Target: a lattice parameter a of 5.0932 Å for Al3GaO6 (R3), within 0.0300 Å. Setting: share of Al replaced by Sc. Method: MACE-MPA-0 in MACE. Calculations are available only at 0, 33.3, 66.7 and 100 %.

We start at 66.7 %. This gives 5.1595 Å. The result is too high. To find the direction, we run at 0 % and obtain 4.8639 Å. Runs at 0 % and 66.7 % bracket the target. We try 33.3 %, between them, and obtain 5.0234 Å. Results for 33.3 % and 66.7 % enclose the target of 5.0932 Å. These settings are neighbours, and both miss the tolerance. The best result is 5.1595 Å, for 66.7 %. Interpolating linearly gives an estimate of about 50 %.